The task is to find, among 8 crystals of space group R3m that contain oxygen, one with a band gap within 0.1 eV of 0.5 eV. Each candidate requires a separate PBEsol calculation in Quantum ESPRESSO.

Values of formation energy for the candidates, from earlier calculations:

\begin{tabular}{lr}
\hline
candidate & formation energy (eV/atom) \\
\hline
AlAgO2 & -1.57 \\
Sc2O3 & -3.51 \\
YCuSO & -1.95 \\
RbLiTa2O6 & -2.67 \\
HfTiNO & -2.21 \\
Sr2SeSO2 & -1.76 \\
CaHfO2F2 & -3.66 \\
LiCoSeO & -0.97 \\
\hline
\end{tabular}

For crystals of space group R3m that contain oxygen, earlier results indicate that the band gap is mostly smaller where the formation energy is higher. The search uses this as a guide.

1. The first run, on RbLiTa2O6, yields 2.6 eV.
2. The value is above the target, which calls for a higher formation energy. AlAgO2, at −1.57 eV/atom, gives 0.0 eV.
3. From a straight line through the two latest results, the formation energy sought is about −1.78 eV/atom, so Sr2SeSO2, whose formation energy of −1.76 eV/atom is nearest among those remaining, is calculated next. It gives 0.5 eV.

This crystal is the one sought, and the search ends after three runs.